The search looks among 12 crystals that contain niobium for one with a density of 4.7 g/cm³ ± 0.3 g/cm³. Candidates are calculated one by one with LDA in the unnamed plane-wave code. Known values of mean atomic mass for all candidates:

<table>
<tr><th>candidate</th><th>mean atomic mass (u)</th></tr>
<tr><td>Nb4CN3 (P-3m1)</td><td>53.21</td></tr>
<tr><td>Ti3NbC4 (P-43m)</td><td>35.57</td></tr>
<tr><td>SrNbPS6 (P312)</td><td>44.87</td></tr>
<tr><td>Rb2TaNbO6 (P4/mmm)</td><td>54.08</td></tr>
<tr><td>NbMoSe2S2 (P-6m2)</td><td>68.49</td></tr>
<tr><td>NbSbTe4 (P-6m2)</td><td>120.84</td></tr>
<tr><td>Nb2W (CdI2 type)</td><td>123.22</td></tr>
<tr><td>NbSbS4 (Cmmm)</td><td>57.15</td></tr>
<tr><td>Hf3NbC4 (Pm-3m)</td><td>84.55</td></tr>
<tr><td>NbMnGe (P-62m)</td><td>73.49</td></tr>
<tr><td>Cs2Nb2I3Br3 (Amm2)</td><td>107.20</td></tr>
<tr><td>KNbO3 (P4mm)</td><td>36.00</td></tr>
</table>

The search draws on a trend seen earlier for crystals that contain niobium: a higher mean atomic mass mostly comes with a higher density.

The first candidate is Hf3NbC4, with a density of 12.1 g/cm³.

The result exceeds the target. Moving to a lower mean atomic mass, we take Ti3NbC4 (35.57 u), which gives 4.6 g/cm³.

With this result the crystal in question is found, after two runs.